**Progress on finding the biaxial strain in the (100) plane that gives HfSn3S8 (C2/m) the wanted band gap**

Our aim was to locate the biaxial strain in the (100) plane at which HfSn3S8 (C2/m) has a band gap of 0.250 eV, allowing a deviation of 0.007 eV, and we did this through a series of LDA calculations in GPAW. We took the crystal structures as relaxed earlier with r2SCAN+D3(BJ). The set of settings we were able to run comprises 0, +0.5, +1 and +1.5 % and nothing else.

A first run at 0 % yielded 0.334 eV.

Since the first result was too high and had come from a setting at the edge of the range, every remaining candidate lay on a single side of it. The search moved to +0.5 %, and this run gave 0.289 eV.

From a linear estimate based on the last two runs we expected the target at about +0.93 %, so we ran at +1 %, the closest setting available, and obtained 0.246 eV.

This lies within the tolerance, so the search ended here after three runs.